Search among 13 crystals of space group P4/nmm for a maximum zone-centre phonon frequency without LO shift of 536 cm⁻¹, tolerance 10 cm⁻¹. Method: PBEsol in SIESTA, one candidate per run.

Earlier runs already give the mean nearest-neighbour distance for all candidates. See the table.

```
candidate	mean nearest-neighbour distance (Å)
InBi	3.127
BaAgSeF	2.695
TaAlN	2.306
CaClF	2.538
PbClF	2.699
KLiTe	3.059
SrClF	2.670
KNaTe	3.246
TiCu	2.563
BaClF	2.808
CuMo	2.552
La2PN	2.519
LaClO	2.612
```

Earlier results for crystals of space group P4/nmm show that a larger mean nearest-neighbour distance mostly goes with a lower maximum zone-centre phonon frequency without LO shift. This guides the choice. Run 1 is TiCu. The maximum zone-centre phonon frequency without LO shift comes out at 316 cm⁻¹. Below target. Next candidate: La2PN, whose mean nearest-neighbour distance is smaller at 2.519 Å. Result: 537 cm⁻¹. This crystal fits the target 536 cm⁻¹. The search ends here, after two runs.